# Adjustment of share of O replaced by N to reach the required distance to the site's neighbours of ThHf2O6 (P-31m)

At which share of O replaced by N does the distance to the site's neighbours of ThHf2O6 (P-31m) come to 2.18 Å, within 0.01 Å? PET-OMat-S calculations in UPET were used to find out. Runs were possible only at 0, 2.78, 5.56 and 16.67 %.

A first calculation at 5.56 % returned 2.25 Å. Too high. A further run at 16.67 % was made to establish the direction and returned 2.26 Å. The value moved away from the target, so the direction was reversed. At 2.78 % the result was 2.23 Å. Moving further in the same direction, a run at 0 % yielded 2.18 Å. The result met the target of 2.18 Å within the tolerance, so no further runs were made.